Calculations with PBEsol in GPAW are used to find the pressure at which the lattice parameter a of ZnSe (zinc blende) comes to 5.5787 Å, within 0.0030 Å. Runs are possible at 0, 0.5, 1 and 2 GPa, and not at any setting in between.

The first run, at 0 GPa, gives 5.6304 Å. Here the value is too high, and pressure usually shortens the lattice parameters. This points to 1 GPa as the next setting, which yields 5.6031 Å. Following a straight line through the last two runs, the target lies near 1.89 GPa. The next run uses 2 GPa, the nearest setting, and gives 5.5774 Å. The target, 5.5787 Å, is reached within the tolerance, so the search ends.

For reference, all of these runs are collected in the following table in the order they were carried out.

| pressure (GPa) | a (Å) |
|---|---|
| 0 | 5.6304 |
| 1 | 5.6031 |
| 2 | 5.5774 |